### The pressure at which CdSnSeS (P4/mmm) reaches a target change in volume per atom

The task: find the pressure at which CdSnSeS (P4/mmm) has a change in volume per atom of −6.2 %, to within 0.2 %. We compute with SevenNet-0 in SevenNet 0.13.0. The set of possible settings consists of 1, 2, 3 and 4 GPa and nothing in between.

The first run, at 2 GPa, gives −3.2 %. The result lies above the target. To find the direction, we run at 1 GPa, which yields −1.7 %.

A linear estimate puts the target at about 4.0 GPa. The closest available setting is 4 GPa, which yields −6.1 %. The result meets the target −6.2 % within the tolerance, and we stop here after three runs.